# Minimum direct gap as a selection criterion for crystals of space group P6_3mc

The task is to find, among 9 crystals of space group P6_3mc, one with a minimum direct gap of 3.236 eV ± 0.070 eV. The candidates are calculated one after another with PBEsol in FLEUR. The structures were not relaxed with the method used here but were obtained earlier with PBE.

The search is guided by the mean atomic mass, which is known for all candidates:

```json
[
  {"candidate": "HfSiC2", "mean atomic mass (u)": 57.65},
  {"candidate": "SiSnC2", "mean atomic mass (u)": 42.70},
  {"candidate": "HfC", "mean atomic mass (u)": 95.25},
  {"candidate": "ZnS", "mean atomic mass (u)": 48.72},
  {"candidate": "NbTlC2", "mean atomic mass (u)": 80.33},
  {"candidate": "MgZnSe2", "mean atomic mass (u)": 61.91},
  {"candidate": "MgTe", "mean atomic mass (u)": 75.95},
  {"candidate": "MgBeSe2", "mean atomic mass (u)": 47.81},
  {"candidate": "MgS", "mean atomic mass (u)": 28.18}
]
```

For crystals of space group P6_3mc, earlier results suggest that a higher mean atomic mass usually comes with a smaller minimum direct gap, so the choice follows that trend. First, MgBeSe2 is calculated, with a minimum direct gap of 2.494 eV. Since the value falls short of the target, we turn to a crystal with a lower mean atomic mass, MgS (28.18 u). Its result is 3.221 eV. Its result lies within the tolerance, so this is the crystal that was looked for.